The electron affinity of NbIBrO (single layer) as a function of biaxial strain in its plane

We want to find the biaxial strain in its plane at which the electron affinity of NbIBrO (single layer) comes to 3.868 eV, to within 0.008 eV, and use PBE0@PBE calculations in GPAW for this purpose. The atomic positions and cell shapes had already been relaxed with PBEsol before the present calculations. It is worth keeping in mind that the runs are limited to a fixed set of settings, namely -0.75, 0, +0.75 and +1.5 %.

At 0 %, the starting point, the result is 3.917 eV. The result is too high, but from one point we cannot yet see the direction. A second run at +0.75 % gives 3.872 eV. With this value inside the tolerance, the search is complete after two runs.